Target: a volume per atom of 29.75 Å³ for Sb (R-3m), to within 0.02 Å³. Variable: biaxial strain in the plane normal to [001]. Calculations: PBE+D3(BJ), the unnamed code. Calculations are available only at 0, +0.25, +0.44 and +4.22 %.

Starting at 0 %, the value obtained is 29.69 Å³.

It is known that stretching a crystal usually gives it more volume. As the value so far is too low, the search continued with +0.44 %. The result was 29.80 Å³.

A straight line through the last two results puts the target near +0.24 %. At +0.25 %, the nearest setting available, the value is 29.75 Å³.

This is within the tolerance of the target, and the search ends.

Below, each run described above appears in the order it was made.

```json
[
  {"strain (%)": 0, "volume per atom (Å³)": 29.69},
  {"strain (%)": 0.44, "volume per atom (Å³)": 29.80},
  {"strain (%)": 0.25, "volume per atom (Å³)": 29.75}
]
```